# Selecting from crystals that contain caesium by transverse speed of sound

This section searches 13 crystals that contain caesium for one with a transverse speed of sound of 1.599 km/s, within 0.040 km/s, calculating one candidate at a time with PBEsol in Quantum ESPRESSO 7.5. The mean atomic mass, already known, is listed for each candidate below.

| candidate | mean atomic mass (u) |
|---|---|
| CsK3Br4 (Pm-3m) | 71.23 |
| CsK3F4 (Pm-3m) | 40.77 |
| CsKB6H6 (F-43m) | 17.35 |
| Cs3BrCl2 (P-6m2) | 91.59 |
| CsSnCl3 (cubic perovskite) | 71.59 |
| Cs2MgZnF6 (Fm-3m) | 46.95 |
| Cs3KCl4 (Pm-3m) | 72.45 |
| Cs4SeS4 (P-43m) | 82.09 |
| Cs2RbInF6 (Fm-3m) | 58.01 |
| CsK3I4 (Pm-3m) | 94.73 |
| CsRbI2 (P4/mmm) | 118.04 |
| CsK3Cl4 (Pm-3m) | 49.00 |
| Cs3RbI4 (Pm-3m) | 123.97 |

Since earlier results for crystals that contain caesium show a lower transverse speed of sound mostly where the mean atomic mass is higher, the candidates are chosen with this in mind.

For Cs3KCl4, the first candidate, the result is 1.513 km/s. Too low. Moving to a lower mean atomic mass, the next choice is CsK3Br4 (71.23 u), which yields 1.526 km/s. The next candidate, Cs2RbInF6, has a lower mean atomic mass (58.01 u), as the last result was too low. It gives 1.535 km/s. For CsK3Cl4, chosen for its lower mean atomic mass of 49.00 u after a result that was too low, the calculation gives 1.886 km/s. Search outcome: the results so far and the rule guiding the search indicate that the wanted crystal should have a mean atomic mass between 49.00 u and 58.01 u. None of the untried candidates falls in that range. The closest value found was that of Cs2RbInF6, at 1.535 km/s, after four runs.